### The Debye temperature of crystals of two elements: picking a crystal that meets a target

We are looking for a Debye temperature of 771 K, within 20 K, among 11 crystals of two elements. The Debye temperature is calculated for one crystal at a time, with PET-OMAD-S in UPET.

We start from the mean nearest-neighbour distance of the candidates, which earlier calculations provide:

| candidate | mean nearest-neighbour distance (Å) |
|---|---|
| Zr6C5 (C2/m) | 2.2494 |
| WN (WC type) | 2.1852 |
| Si7C3 (Imm2) | 1.9015 |
| Ti4W5 (P-3m1) | 2.6490 |
| YBi (rock salt) | 3.1180 |
| Si5Ge3 (P-4m2) | 2.3805 |
| CdAu3 (Cu3Au type) | 2.9116 |
| Na3P (P6_3/mmc) | 2.8712 |
| AgSe3 (Im-3m) | 2.7324 |
| Li3Sb (P6_3/mmc) | 2.6794 |
| VN (rock salt) | 2.0354 |

This trend holds for crystals of two elements in earlier results: a larger mean nearest-neighbour distance mostly comes with a lower Debye temperature. It helps us decide which candidate to try. Starting with Na3P, we get 331 K. This is too low, so a crystal with a smaller mean nearest-neighbour distance is chosen next: WN, with a mean nearest-neighbour distance of 2.1852 Å. It gives 419 K. Being below the target, the result points to a smaller mean nearest-neighbour distance. For Si7C3 (mean nearest-neighbour distance 1.9015 Å), the calculation gave 758 K. This crystal meets the target, and we have found it after three runs.